# Control of the surface energy of NiPtSiGe (Pmn2_1) by thickness of a film with (100) faces

The target is a surface energy of 1.232 J/m² ± 0.010 J/m² for NiPtSiGe (Pmn2_1). The required thickness of a film with (100) faces is found from PET-OMat-S runs in UPET. Calculations are available only at 3.5, 5.2, 7 and 8.7 Å.

We begin at 7 Å and obtain 1.272 J/m². The result lies above the target. To find the direction, we calculate at 5.2 Å and obtain 1.238 J/m². This is within tolerance, and the search ends.